Setting the pressure to reach a wanted lattice parameter c for GeSn2C2 (Imm2)

Here is a search problem. For GeSn2C2 (Imm2), at which pressure does the lattice parameter c come to 39.085 Å within 0.020 Å? The runs use rev-vdW-DF2 in VASP. Keep in mind that results can be obtained for 0, 0.5, 1 and 1.5 GPa only, so those are the settings we can check.

At 1 GPa, the first calculation gives 38.767 Å.

The current value is too low, and pressure usually shortens the lattice parameters. Both together point to 0 GPa as the next setting. Running it gives 39.073 Å.

We are within the tolerance now, and the search stops.